Selecting from antimony-doped crystals by change in volume per atom

Among 14 antimony-doped crystals, the aim is a change in volume per atom of 4.226 % within 0.200 %. Candidates are calculated one after another with PBE+D3(BJ) in the unnamed plane-wave code.

Known values of distance to the site's neighbours, from earlier calculations, are collected in the table below for all candidates.

```
candidate   crystal structure                                                                defect  mean distance to neighbours (Å)
Zr3Se4S2                   R3                                            Sb-doped, cell of 36 atoms                           2.8985
Ga4TeSe2S                P3m1                                            Sb-doped, cell of 32 atoms                           2.6035
PtSnSe3S                 P3m1                                            Sb-doped, cell of 24 atoms                           2.6584
MoTe2                  P2_1/m                                            Sb-doped, cell of 24 atoms                           2.7436
GaIn7TeSe7               P3m1                                            Sb-doped, cell of 64 atoms                           2.7827
Nb2WMoS8                 Pmm2                                            Sb-doped, cell of 48 atoms                           2.5723
NbMoS4                  P-6m2    Sb-doped, +3% biaxial strain in the (0001) plane, cell of 24 atoms                           2.6106
MgZnH4O4                 C2/m                                            Sb-doped, cell of 40 atoms                           2.3674
PtSnTe4                  P2/m                                            Sb-doped, cell of 24 atoms                           3.0031
SnS2                CdI2 type  Sb-doped, −1.6% biaxial strain in the (0001) plane, cell of 54 atoms                           2.6079
WMoSe2S2                P-6m2                                            Sb-doped, cell of 24 atoms                           2.5645
VSe2                CdI2 type  Sb-doped, +1.5% biaxial strain in the (0001) plane, cell of 24 atoms                           2.7407
MoTe4Br                   P-1                                            Sb-doped, cell of 24 atoms                           2.8416
ZrGeTe4                Cmc2_1                                            Sb-doped, cell of 36 atoms                           2.9296
```

Earlier results for antimony-doped crystals show that those with a larger distance to the site's neighbours mostly have a smaller change in volume per atom. This guides the choice of candidates.

Starting with Sb-doped VSe2, the calculation gives -0.320 %. For Sb-doped MgZnH4O4, chosen for its smaller distance to the site's neighbours of 2.3674 Å after a result that was too low, the calculation gives 7.432 %. From a linear estimate through the last two results, the target lies near a distance to the site's neighbours of 2.5218 Å. The closest remaining candidate is Sb-doped WMoSe2S2, at 2.5645 Å, which gives 4.143 %. That is close enough to 4.226 %, so the search stops after three runs.